### Ba2HfTiO6 (P4/mmm): strain along [100] under uniaxial stress required for a given volume per atom

Calculations with r2SCAN+D3(BJ) in the unnamed plane-wave code are used to find the strain along [100] under uniaxial stress at which the volume per atom of Ba2HfTiO6 (P4/mmm) equals 13.36 Å³ to within 0.01 Å³. The available settings are limited to -3.6, -2.4, -1.2 and 0 %, and no runs are possible in between.

The first run, at -1.2 %, gives 13.45 Å³. The result so far is too high, and stretching a crystal usually gives it more volume. On that basis the search continues with -3.6 %, which returns 13.28 Å³. By a linear estimate the target lies at about -2.5 %. The nearest setting, -2.4 %, is run next and gives 13.36 Å³. This agrees with the target within tolerance, which ends the search.

The table below lists all runs described above, in the order in which they were made.

```
strain (%)  volume per atom (Å³)
-1.2                       13.45
-3.6                       13.28
-2.4                       13.36
```